For SnO2 (rutile), the band gap should reach 0.794 eV, within 0.010 eV. The biaxial strain in the (100) plane needed is found with WC in Elk. Before these calculations, all structures had been relaxed with r2SCAN. Calculations are available only at -0.75, 0, +0.75 and +1.5 %.

The search starts at 0 %, which gives 0.913 eV. The result lies above the target, and one run cannot tell which way to move. Trying +0.75 % gives 0.834 eV.

The step was in the right direction but too short. Going on to +1.5 % gives 0.762 eV. The search ends without a match. Settings +0.75 % and +1.5 % are neighbours whose results enclose 0.794 eV, yet both miss the tolerance. The best available is +1.5 % (0.762 eV), and interpolating between the two gives about +1.17 %.